# Selecting from crystals of space group I4_1/a by density

I wanted to find which of 15 crystals of space group I4_1/a has a density of 6.890 g/cm³, within 0.200 g/cm³, calculating the density for one candidate at a time with PET-OMAD-S in UPET. Known mean atomic mass of the candidates:

| candidate | mean atomic mass (u) |
|---|---|
| CaMoS4 | 44.04 |
| SrMoO4 | 41.26 |
| NiCu2O4 | 35.68 |
| LaNbO4 | 49.30 |
| WAsSe4 | 95.77 |
| BiSbO4 | 65.79 |
| CaMoO4 | 33.34 |
| ZrTiO4 | 33.85 |
| ZnCu2O4 | 36.64 |
| NaReO4 | 45.53 |
| HfSnO4 | 60.20 |
| YVO4 | 33.97 |
| GeSnO4 | 42.56 |
| VPO4 | 24.32 |
| BaMoO4 | 49.55 |

I guide the choice by a trend seen in earlier results for crystals of space group I4_1/a: those with a higher mean atomic mass mostly have a higher density. I started with SrMoO4 and obtained 4.772 g/cm³. To bring the value up, I picked BiSbO4, with a higher mean atomic mass (65.79 u), and got 8.091 g/cm³. A straight line through the last two results puts the target at a mean atomic mass of about 56.91 u. Of the remaining candidates, HfSnO4 comes nearest (60.20 u), and it gave 8.912 g/cm³. Contrary to the rule of thumb, HfSnO4 lies further from the target. The mean atomic mass is evidently not all that counts, and I went on with further candidates. Since the value exceeds the target, I took GeSnO4, whose mean atomic mass is lower at 42.56 u. The result was 6.816 g/cm³. This crystal is the one I was looking for.